### Searching crystals of space group P3m1 that contain phosphorus for a target elastic constant C11

Using PET-OMAD-S in UPET, we go through 12 crystals of space group P3m1 that contain phosphorus one by one, looking for an elastic constant C11 of 80.3 GPa within 7.0 GPa.

Earlier calculations give the formation energy of each candidate, listed below.

| candidate | formation energy (eV/atom) |
|---|---|
| GaIn2P3 | −0.240 |
| In6Sb4AsP | −0.083 |
| GaInP2 | −0.266 |
| Ga2In2Sb3P | −0.109 |
| GaInAsP3 | −0.035 |
| AlIn4BP6 | −0.069 |
| AlBP2 | −0.209 |
| Ga3InAsP3 | −0.303 |
| Ga5BP2N4 | −0.406 |
| Mg2CuAsP | −0.362 |
| Al3AsPN | −0.495 |
| B2PN | −0.353 |

Earlier results for crystals of space group P3m1 that contain phosphorus show that those with a higher formation energy mostly have a lower elastic constant C11, which helps choose where to look next. Our first calculation is for Mg2CuAsP and gives 102.3 GPa. The value lies above the target, and Ga3InAsP3, whose formation energy of −0.303 eV/atom is higher, is tried next. The result is 121.6 GPa. The result for Ga3InAsP3 moved away from the target, against the rule of thumb, so the formation energy is clearly not all that counts. We carry on with the search. Being too high, this points towards a higher formation energy. The candidate GaIn2P3, with a formation energy of −0.240 eV/atom, gives 118.0 GPa. The result is too high, so the next formation energy should be higher. AlBP2 has −0.209 eV/atom. It gives 156.0 GPa. The step to AlBP2 went against expectations and away from the target. The formation energy alone does not decide the outcome, and we continue from here. Being too high, this points towards a higher formation energy. The candidate In6Sb4AsP, with a formation energy of −0.083 eV/atom, gives 77.9 GPa. That fits the target of 80.3 GPa, so this crystal is the answer.